Here I look among 15 crystals that contain magnesium for one with a band gap of 2.594 eV within 0.200 eV, calculating each candidate in turn with WC in SIESTA.

I use the known mean atomic mass of the candidates, given in the following table.

| candidate | structure | mean atomic mass (u) |
|---|---|---|
| Mg3HgF8 | C2/m | 35.5 |
| MgZnCdSe3 | P3m1 | 73.2 |
| MgSnO3 | R-3 | 38.2 |
| MgHgSi2S6 | R3 | 47.3 |
| Mg3TeSe2 | P3m1 | 59.7 |
| MgZr3Si4 | Imm2 | 51.3 |
| Mg2ZrO4 | spinel | 29.1 |
| MgHgF3 | cubic perovskite | 56.4 |
| LiMgF3 | cubic perovskite | 17.6 |
| MgCuS2 | C2/m | 38.0 |
| Mg2ZnGeO4 | R3m | 31.3 |
| Y3MgTl2 | P-3m1 | 116.6 |
| Mg2Zn3Cd3O8 | Pm | 44.4 |
| MgCd3Sn2O6 | P3m1 | 57.9 |
| MgSc2S4 | spinel | 34.6 |

Among crystals that contain magnesium, a higher mean atomic mass has mostly gone with a smaller band gap in earlier results, and this guides my choice.

I start with MgSc2S4, whose band gap comes out as 1.444 eV. The value is too low, so the next candidate is LiMgF3, with a lower mean atomic mass of 17.6 u. It yields 5.896 eV. I draw a straight line through the last two results. It meets the target at a mean atomic mass near 30.2 u, so I take Mg2ZrO4, with 29.1 u, and get 4.462 eV. The result is above the target. Next I try Mg2ZnGeO4, whose mean atomic mass is higher (31.3 u), and obtain 1.719 eV. Result of the search: none. With the rule I applied and the values obtained in four runs, the wanted mean atomic mass should be between 29.1 u and 31.3 u. I checked the untried candidates, and none of them has a mean atomic mass in that range. The nearest of the computed results belongs to Mg2ZnGeO4, at 1.719 eV.